The task is to find, among 14 crystals that contain titanium, one with a density of states near the Fermi level of 0.59 states/eV per atom, give or take 0.04 states/eV per atom. Candidates are calculated one by one with PBEsol in the unnamed plane-wave code.

Earlier calculations already give the mean nearest-neighbour distance of each candidate, as the table below shows.

| candidate | structure | mean nearest-neighbour distance (Å) |
|---|---|---|
| TiCrSiC3 | P3m1 | 1.91 |
| Ti2Ta2CN | P3m1 | 2.12 |
| Sr2TiFeO6 | P4/mmm | 2.05 |
| TiCuRu2 | P4/mmm | 2.58 |
| Zr2TiNiSi4 | Pm | 2.49 |
| TiH2 | I4/mmm | 1.90 |
| TiAl2NiCu4 | Pmmm | 2.56 |
| Ti2BC | P2_1/m | 2.00 |
| LaTiGe2 | Cmcm | 2.71 |
| TiFe | CsCl type | 2.53 |
| Ti3WC4 | I4/mmm | 2.14 |
| TiAgPt2 | P-6m2 | 2.70 |
| HfTiC2 | I4_1/amd | 2.20 |
| Ti3Mn | Cu3Au type | 2.78 |

Among crystals that contain titanium, a larger mean nearest-neighbour distance has usually gone hand in hand with a higher density of states near the Fermi level. That pattern steers the search.

The first candidate is TiFe, with a density of states near the Fermi level of 0.29 states/eV per atom.

Too low, so we turn to a larger mean nearest-neighbour distance, choosing Ti3Mn (2.78 Å), which gives 1.67 states/eV per atom.

A straight line through the last two results puts the target at a mean nearest-neighbour distance of about 2.58 Å. The nearest of the remaining candidates is TiCuRu2, at 2.58 Å, and it gives 1.09 states/eV per atom.

That is too high, so the next candidate should have a smaller mean nearest-neighbour distance: TiAl2NiCu4, with 2.56 Å. It gives 0.60 states/eV per atom.

That settles it: this is the crystal that meets the target of 0.59 states/eV per atom.